The mean nearest-neighbour distance of crystals of space group P-3m1 and the search for a target value

Using PBEsol in GPAW 26.7.0, we calculate the mean nearest-neighbour distance of 10 crystals of space group P-3m1 one by one until a value of 1.97 Å, within 0.03 Å, is found. The table below gives the mean atomic mass of each candidate, which is known beforehand.

```
candidate   mean atomic mass (u)
YAl2Ge2                     57.6
Ti5VC4                      33.8
Ge3Te2Se                    92.0
Ti3Al2W3C4                  66.4
KAgF2                       46.2
W2Mo                       154.5
Pd2Pt                      136.0
FeNiTe2                     92.4
Mg2SnO4                     33.0
ZrTi2C3                     37.2
```

Earlier results for crystals of space group P-3m1 show that those with a higher mean atomic mass mostly have a larger mean nearest-neighbour distance. We use this to guide the choice among the candidates. The first candidate is Ge3Te2Se. Its mean nearest-neighbour distance is 2.87 Å. This is too high, so the next candidate should have a lower mean atomic mass. We take Mg2SnO4, with a mean atomic mass of 33.0 u, and obtain 1.98 Å. This crystal therefore meets the target of 1.97 Å within the tolerance, and the search ends after two runs.